Which of 9 crystals of space group R-3m has an effective hole mass of 1.9 mₑ, within 0.1 mₑ? Candidates are calculated one at a time, using PBEsol in Quantum ESPRESSO 7.5. The band gap of every candidate is known from earlier calculations. It is listed below.

\begin{tabular}{lr}
\hline
candidate & band gap (eV) \\
\hline
Ca2PI & 1.5 \\
ScAuS2 & 0.9 \\
Al2CO & 0.6 \\
Cs2CdPbF6 & 3.2 \\
Ge2Pb3Te5 & 0.4 \\
Y2Sc2InN5 & 0.5 \\
Zn2AlGa3O8 & 2.8 \\
Cu3AgO2 & 0.7 \\
Li9P2N & 0.9 \\
\hline
\end{tabular}

Earlier results cover crystals of space group R-3m. In these, the effective hole mass is mostly larger where the band gap is larger. The search uses this as a guide.

The first candidate is Li9P2N. Its effective hole mass comes out at 0.9 mₑ.

The value lies below the target. A candidate with a larger band gap is needed. Zn2AlGa3O8, at 2.8 eV, gives 1.9 mₑ.

Zn2AlGa3O8 meets the target with 1.9 mₑ. The search took two runs.